The aim here is to find at which share of Zn replaced by Hg the density of ZnSe (wurtzite) comes to 7.756 g/cm³, within 0.100 g/cm³. I answer this with r2SCAN calculations in VASP. Calculations can be carried out only at the following settings: 0, 25, 50, 75 and 100 %.

I began at 0 % and obtained 5.267 g/cm³.

My first run, at an end of the range of settings, fell short of the target. With every remaining setting on one side of it, I continued with 25 % and obtained 6.073 g/cm³.

From a linear estimate through the last two points, the target should lie at roughly 77 %. I chose 75 % as the nearest available setting, which gave 7.339 g/cm³.

A straight line through the last two runs reaches the target at about 91 %. The nearest available setting is 100 %, which gave 7.808 g/cm³.

With this value inside the tolerance, I stopped the search after four runs in total.